### How the pressure changes the density of AlGaIn2P4 (R3m)

We want the density of AlGaIn2P4 (R3m) to equal 4.119 g/cm³, within 0.007 g/cm³. The setting we vary is the pressure. Each run is an r2SCAN calculation in VASP 6.6.1. Only the following settings can be chosen for a run: 0, 1, 2 and 3 GPa.

First we try 2 GPa. We obtain 4.168 g/cm³. The current value is too high. Here the physics helps, since pressure raises the density. The next setting is therefore 1 GPa. It gives 4.119 g/cm³. This result is within the tolerance. No more runs are needed.